Finding the biaxial strain in the (001) plane that gives In2AsP (P-4m2) its desired maximum zone-centre phonon frequency without LO shift

The aim here is to find the biaxial strain in the (001) plane at which In2AsP (P-4m2) attains a maximum zone-centre phonon frequency without LO shift of 301 cm⁻¹, to within 1 cm⁻¹. The answer comes from calculations with PBEsol, run in SIESTA 5.4.2. Calculations are available only at the following settings: -2.4, -1.2, 0, +1.2 and +2.4 %.

A first calculation at +2.4 % yields 293 cm⁻¹. The search began at the very edge of the available settings, and that first result fell short. The next step was therefore +1.2 %, and it produced 298 cm⁻¹.

A linear estimate from the two most recent results points to roughly +0.5 %. The closest setting that can be used is 0 %, and it yields 302 cm⁻¹. The value is acceptably close to 301 cm⁻¹, and no further runs are required.